Our goal is a shear modulus of 216 GPa, within 8 GPa, among 14 crystals of three elements. We run HSE06 in the unnamed plane-wave code on one candidate at a time.

For each candidate, the volume per atom is known from previous calculations:

| candidate | structure | volume per atom (Å³) |
|---|---|---|
| Y3ZnN | Pm-3m | 21.75 |
| Nb2CoSi2 | Immm | 13.85 |
| MnZnF6 | Fm-3m | 13.92 |
| AgGaS2 | P3m1 | 18.98 |
| Nb4CN3 | Fmm2 | 10.80 |
| MgHgO2 | R-3m | 13.43 |
| MgCdSe2 | P-4m2 | 27.64 |
| Mo3As2P | P-62c | 15.20 |
| CdGeSe2 | P4/mmm | 22.54 |
| Ge5SnN8 | Pm | 12.97 |
| ScAgS2 | P3m1 | 21.01 |
| TaVB4 | Pmma | 8.41 |
| Ti3VC4 | I4/mmm | 9.60 |
| HfV3Co4 | Im-3m | 13.43 |

Among crystals of three elements, a larger volume per atom mostly goes with a lower shear modulus, according to earlier results. That helps us decide which candidate to try. The search begins with MgHgO2. Its shear modulus is 31 GPa. That is too low, so we move to a crystal with a smaller volume per atom: TaVB4, at 8.41 Å³. It gives 244 GPa. Fitting a straight line to the last two results gives a volume per atom of about 9.07 Å³. The best match left is Ti3VC4 (9.60 Å³), which comes out at 225 GPa. The last two results give a linear estimate of about 10.16 Å³ for the volume per atom. Of the crystals still left, Nb4CN3 is closest at 10.80 Å³. Its result is 219 GPa. Its value is close enough to 216 GPa, which makes it the crystal we wanted. The search took four runs.